The task is to find the pressure at which ZrHfSi2O8 (I-4m2) has a lattice parameter c of 5.942 Å. A deviation of 0.006 Å is allowed. Each run is a calculation with PBEsol, done in VASP. The runs can be done at 0, 5, 10, 15 and 20 GPa. No other settings are possible.

We start at 0 GPa. The result is 5.973 Å. We have a value that is too high. It is known that pressure usually shortens the lattice parameters. This points to 5 GPa as the next setting. That run gives 5.944 Å. The result lies within the tolerance. We are done after two runs.